# Matching a wanted mean nearest-neighbour distance in CaLi2ZrAs4 (P4mm) by changing the biaxial strain in the (110) plane

I search for the biaxial strain in the (110) plane that gives CaLi2ZrAs4 (P4mm) a mean nearest-neighbour distance of 2.6871 Å, within 0.0010 Å. The runs use r2SCAN in VASP 6.6.1. I can run the calculations at -0.75, 0, +0.75 and +1.5 % and at no other settings.

The first result, at 0 %, is 2.6819 Å.

At this point the result is too low, and stretching a crystal usually moves its atoms apart. That points to +0.75 %, and the run there gives 2.6839 Å.

A straight line through the last two results points to about +1.95 %. I run +1.5 %, the closest setting available, and it gives 2.6874 Å.

That is within the tolerance, and the search stops here.